## Screening films with (110) faces for a target ionisation energy

The search covers 10 films with (110) faces for an ionisation energy of 5.43 eV ± 0.06 eV. Each candidate is calculated separately with revPBE in Quantum ESPRESSO 7.5. Geometries come from an earlier relaxation with PBEsol.

The candidates and their band gaps, from earlier calculations:

```
candidate,crystal structure,film,band gap (eV)
CdTe(110),zinc blende,9.3 Å,1.566
Al5In2N7(110),–,"11 Å, In at the surface",0.476
YVO4(110),I4_1/amd,10.1 Å,2.828
ZnCdTe2(110),–,"9 Å, Te at the surface",1.735
ZnCdTeSe(110),–,"9 Å, Se at the surface",1.380
LaTaO4(110),C2/m,7.7 Å,4.325
BP(110),zinc blende,8.0 Å,0.578
SiGe(110),zinc blende,"7.9 Å, H-capped",1.305
ZnCdTeS(110),–,"9 Å, S at the surface",1.183
AlN(110),–,"11 Å, Al at the surface",2.657
```

For films with (110) faces, earlier results link a larger band gap to a higher ionisation energy in most cases. This trend guides which candidate comes next.

The first candidate is Al5In2N7(110), with an ionisation energy of 4.36 eV. The result is below target. Next is ZnCdTe2(110), with a larger band gap of 1.735 eV, giving 5.14 eV. A straight line through the last two results puts the target at a band gap of about 2.203 eV. Closest among those left is AlN(110) (2.657 eV), which gives 5.44 eV. That meets the target within the tolerance. This crystal is the one sought, and the search ends here.